This search targets a density of 3.238 g/cm³ (within 0.020 g/cm³) for TiCoF6 (Fm-3m) by varying the biaxial strain in the (001) plane. All runs use PBEsol in the unnamed plane-wave code. The settings available to me were -4.5, -3, -1.5 and 0 %, and I have no results in between.

A first calculation at 0 % results in 3.196 g/cm³. At this point my result was too low. It is known that stretching a crystal usually lowers its density, so the next setting I chose was −1.5 %, and it yielded 3.275 g/cm³. The search ended without a match. Between the adjacent settings −1.5 % and 0 %, the result passes through 3.238 g/cm³, but neither run falls within the tolerance. Of the two, −1.5 % comes closest with 3.275 g/cm³. Interpolating linearly, I estimate that the target corresponds to about −0.8 %.